Target for this search: a degree of spin polarisation near the Fermi level of 69.5 %, within 2.0 %, among 10 crystals that contain manganese. The candidates are calculated one by one with LDA in VASP. The structures used here are those obtained from a relaxation with r2SCAN. The candidates and their known values of the mean atomic mass are listed below.

```
candidate,structure,mean atomic mass (u)
MnPt,P4/mmm,125.0
MnAl,CsCl type,41.0
MnPt3,Cu3Au type,160.0
MnRhSb,half-Heusler,93.2
MnFeNi3Pd3,Pmmm,75.8
MnPd3,Cu3Au type,93.5
MnNi3,Cu3Au type,57.8
Mn2AlCo4Ge,P4/mmm,55.7
V2MnRuO6,R3,35.4
Ti2MnCoSb2,R3m,75.5
```

Previous results for crystals that contain manganese point to an opposing tendency, namely that a higher mean atomic mass mostly accompanies a lower degree of spin polarisation near the Fermi level. This informs the choice.

1. Starting with MnAl, the result was 77.2 %.
2. As the value is too high, the search moved to a higher mean atomic mass, choosing Mn2AlCo4Ge (55.7 u). The calculation gave 93.6 %.
3. The result for Mn2AlCo4Ge moved away from the target, contrary to the rule of thumb. The mean atomic mass is evidently not the sole factor. The search continues. As the value is too high, the search moved to a higher mean atomic mass, choosing MnRhSb (93.2 u). The calculation gave 27.3 %.
4. A linear estimate from the last two results placed the target at a mean atomic mass of about 69.3 u. The nearest candidate left was Ti2MnCoSb2 (75.5 u), which gave 71.1 %.

The result matches the target of 69.5 %, so this is the crystal that was looked for. The search took four runs.